Finding a target maximum zone-centre phonon frequency without LO shift in crystals of three elements

The task is to find, among 12 crystals of three elements, a crystal with a maximum zone-centre phonon frequency without LO shift of 324.2 cm⁻¹, give or take 30.0 cm⁻¹. We compute the candidates one by one with PBEsol in VASP. Known values of the mean atomic mass for the candidates:

| candidate | mean atomic mass (u) |
|---|---|
| ZrHf3O8 (P-42m) | 63 |
| K2MgF4 (I4/mmm) | 25 |
| Zn5SeS4 (Cm) | 53 |
| HfSiSe4 (I4_1/amd) | 87 |
| Pb3PN (Pm-3m) | 133 |
| Si4SnC5 (P3m1) | 29 |
| InAgSe2 (P-4m2) | 95 |
| SiP2O7 (P6_3/m) | 20 |
| GaAl3N4 (P-4m2) | 26 |
| Al3NO3 (R-3m) | 20 |
| KLiO2 (P6_3/mmc) | 20 |
| Ta2AlRu (I4/mmm) | 122 |

For crystals of three elements, those with a higher mean atomic mass mostly have a lower maximum zone-centre phonon frequency without LO shift. We use this to choose the next candidate.

1. The first candidate is Pb3PN. Its maximum zone-centre phonon frequency without LO shift comes out as 104.9 cm⁻¹.
2. Below target. InAgSe2 has a lower mean atomic mass, 95 u, and gives 202.4 cm⁻¹.
3. From the last two results, a straight line gives about 48 u for the mean atomic mass. We take Zn5SeS4 (53 u) and get 332.8 cm⁻¹.

The result meets the target of 324.2 cm⁻¹, so this is our crystal.